For PdSi (Pnma), we look for the biaxial strain in the (010) plane that gives a mean nearest-neighbour distance of 2.432 Å, to within 0.002 Å. Each run is a PBEsol calculation in VASP 6.6.1. We can carry out runs at 0, +1.5, +3 and +4.5 % and at no other settings.

Starting at +4.5 %, we find 2.476 Å. So far the value is too high. Physics gives a clear hint here: stretching a crystal usually moves its atoms apart. Following that hint, we move to +3 % and obtain 2.459 Å. A linear estimate from the last two runs puts the target near +0.6 %. The nearest setting we can use is 0 %, and it gives 2.431 Å. This result lies within the tolerance, which completes the search.